Which of the films that contain magnesium has the wanted ionisation energy

The task: among 11 films that contain magnesium, find one with an ionisation energy of 6.7 eV, within 0.1 eV. Each candidate is calculated in turn with HSEsol in VASP. The geometry was not relaxed here. That step used PBE beforehand. Earlier calculations give the band gap of each candidate. The table lists them.

| candidate | crystal structure | film | band gap (eV) |
|---|---|---|---|
| BaMgAg2O4(001) | – | 9 Å, Mg at the surface | 1.9 |
| MgGeO3(001) | C2/c | 10.3 Å | 3.7 |
| MgZnSn2O6(0001) | – | 10 Å, Zn at the surface | 4.1 |
| MgCdSe2(11-20) | P3m1 | 8.6 Å | 2.9 |
| MgTe(10-10) | NiAs type | 14.7 Å | 1.9 |
| MgSnO3(0001) | – | 10 Å, Mg at the surface | 4.5 |
| CaMgSn2O6(0001) | – | 10 Å, Ca at the surface | 3.8 |
| MgO(110) | rock salt | 9.0 Å | 3.4 |
| Na4MgTe2Cl2(100) | I4/mmm | 5.9 Å | 2.8 |
| MgZnO2(11-20) | R3m | 4.9 Å | 3.6 |
| MgHf2O5(010) | Cmcm | 10.3 Å | 5.1 |

For films that contain magnesium, earlier results help. When the band gap is larger, the ionisation energy is mostly higher as well. The choice follows this trend.

For MgHf2O5(010), the first candidate, the calculation gives 8.4 eV.

Above target, so the search turns to a smaller band gap. MgGeO3(001) has 3.7 eV and gives 7.9 eV.

The value is above the target. Next is Na4MgTe2Cl2(100), with a smaller band gap of 2.8 eV. It gives 5.3 eV.

The linear estimate is a band gap of about 3.3 eV. Nearest among the rest is MgO(110), with 3.4 eV. Its result is 5.8 eV.

This falls short. A larger band gap should help, so MgZnO2(11-20) is tried. Its band gap is 3.6 eV, its result 6.7 eV.

Close enough. This is the crystal with a result near 6.7 eV, and no more candidates are needed.